There are 11 crystals that contain zirconium to choose from. We look for one with a formation energy of -1.00 eV/atom, within 0.10 eV/atom. The formation energy is calculated with PBEsol in SIESTA, one candidate at a time.

The table below lists the mean nearest-neighbour distance of each candidate from earlier calculations.

| candidate | structure | mean nearest-neighbour distance (Å) |
|---|---|---|
| ZrTiSn2S8 | C2/m | 2.498 |
| BaSrZr2O6 | Amm2 | 2.232 |
| ZrCrN2 | P-6 | 2.001 |
| ZrNi3Si3Ge | Pm | 2.343 |
| ZrTaNbSi6 | P2 | 2.593 |
| ZrHfC2 | P4/mmm | 2.322 |
| Sr2ZrHfO6 | I4/m | 2.174 |
| SrZrO3 | P4/mbm | 2.191 |
| ZrTa3Si4 | Pm | 2.517 |
| Zr2NbCN2 | Immm | 2.250 |
| BaZr2SnO6 | P4/mmm | 2.246 |

Earlier results for crystals that contain zirconium show a trend. Those with a larger mean nearest-neighbour distance mostly have a higher formation energy. We use this to choose the next candidate.

We begin with ZrTaNbSi6, which gives -0.64 eV/atom. Too high. We move to a smaller mean nearest-neighbour distance and choose ZrTa3Si4 (2.517 Å). The result is -0.61 eV/atom. Here the rule of thumb does not hold. The result for ZrTa3Si4 went the wrong way. The mean nearest-neighbour distance is not the only thing that counts. We try further candidates. We are above the target. Next is ZrTiSn2S8, with a smaller mean nearest-neighbour distance of 2.498 Å. Its result is -0.97 eV/atom. This crystal meets the tolerance. The search ends after three runs.